Searching crystals that contain titanium for a target minimum direct gap

Which of 9 crystals that contain titanium has a minimum direct gap of 1.87 eV, within 0.04 eV? We calculated the minimum direct gap for one candidate at a time with PBE in the unnamed plane-wave code.

From earlier calculations, the candidates have the following shortest interatomic distances:

<table>
<tr><th>candidate</th><th>structure</th><th>shortest distance (Å)</th></tr>
<tr><td>BaTiO3</td><td>P4mm</td><td>1.811</td></tr>
<tr><td>BaTiO3</td><td>cubic perovskite</td><td>2.010</td></tr>
<tr><td>SrTiO3</td><td>cubic perovskite</td><td>1.968</td></tr>
<tr><td>PbTiO3</td><td>cubic perovskite</td><td>1.983</td></tr>
<tr><td>CaTiO3</td><td>cubic perovskite</td><td>1.941</td></tr>
<tr><td>TiO2</td><td>rutile</td><td>1.958</td></tr>
<tr><td>PbTiO3</td><td>P4mm</td><td>1.740</td></tr>
<tr><td>TiO2</td><td>anatase</td><td>1.946</td></tr>
<tr><td>BaTiO3</td><td>Amm2</td><td>1.845</td></tr>
</table>

Among earlier results for crystals that contain titanium, those with a larger shortest interatomic distance mostly have a smaller minimum direct gap, which guides the choice here. We began with PbTiO3 (P4mm), which gives 2.89 eV. The result is above the target, so we moved to TiO2 (rutile), whose shortest interatomic distance is larger at 1.958 Å. It gives 1.86 eV. The search ends with TiO2 (rutile), which gives 1.86 eV, after two runs in all.